## A search over the strain along [100] under uniaxial stress for a target volume per atom in CaHfAl2O6 (Imm2)

For CaHfAl2O6 (Imm2), the task is to find the strain along [100] under uniaxial stress at which the volume per atom comes to 10.018 Å³, give or take 0.010 Å³. The runs were done with PBEsol in VASP. Keep in mind that we can only run the calculations at -1.2, 0, +1.2 and +2.4 %, so the answer has to be one of those settings.

Starting at 0 %, the value is 9.880 Å³. The current result is too low, and stretching a crystal usually gives it more volume. Putting those two together, the next setting to try was +2.4 %. It gave 10.025 Å³. That is within the tolerance, so the search stops here.